The search covers 8 crystals of three elements, with a target band gap of 2.373 eV and a tolerance of 0.200 eV. The band gap of one candidate at a time is calculated with PBEsol in VASP. Previously calculated values of mean nearest-neighbour distance are as follows.

| candidate | structure | mean nearest-neighbour distance (Å) |
|---|---|---|
| Sr3CdF8 | Pm-3m | 2.415 |
| WMoB4 | R3m | 1.931 |
| Al2SiO5 | P-1 | 1.725 |
| Be4S3O | P-43m | 1.873 |
| Ru4SiSn3 | R3 | 2.514 |
| MgZnSe2 | Pmn2_1 | 2.474 |
| GeSn2N4 | R3m | 2.015 |
| LaHO2 | P2_1/m | 1.681 |

Among crystals of three elements, those with a larger mean nearest-neighbour distance have mostly had a smaller band gap in earlier results, and the search uses this as a guide.

For Ru4SiSn3, the first candidate, the band gap comes out as 0.000 eV.

This is below the target, so the next candidate has a smaller mean nearest-neighbour distance: GeSn2N4, with a mean nearest-neighbour distance of 2.015 Å. It gives 0.293 eV.

The result is too low. The next candidate, LaHO2, has a smaller mean nearest-neighbour distance (1.681 Å) and gives 3.841 eV.

Drawing a straight line through the two latest results gives a mean nearest-neighbour distance of roughly 1.819 Å. Among the candidates left, Be4S3O (1.873 Å) is closest and gives 2.324 eV.

The result agrees with the target of 2.373 eV within the tolerance. The search ends with this crystal.